Using ABINIT 10.8.3 with PBE, we vary the strain along [001] under uniaxial stress for SnO2 (rutile) until its band gap comes to 0.85 eV, within 0.02 eV. Before these calculations, all structures were relaxed with a different method, PBEsol. Runs are possible only at -3, -1.5, 0, +1.5 and +3 %, so the answer is limited to these settings.

A first run at 0 % yields 0.96 eV. This is too high, and one run does not show which way to go. A second run at +1.5 % gives 0.86 eV. This is within the tolerance, so the search stops here.